## Shear strain between [110] and [001] needed to reach a target minimum direct gap in CdTe (zinc blende)

The task is to find the shear strain between [110] and [001] at which CdTe (zinc blende) has a minimum direct gap of 0.673 eV, to within 0.006 eV. The calculations use PBE+D3(BJ) in GPAW. The data set covers the settings 0, +1.5, +3 and +4.5 % and no others.

The search starts at 0 %, and the value there is 0.749 eV. The search began at one boundary of the settings, where the value proved too high. Moving to the only side left, it tries +1.5 % and finds 0.710 eV. From the last two runs, a linear estimate places the target at roughly +2.9 %. The next run is at +3 %, the closest available setting, and yields 0.669 eV. This meets the target within the tolerance, and the search stops after three runs.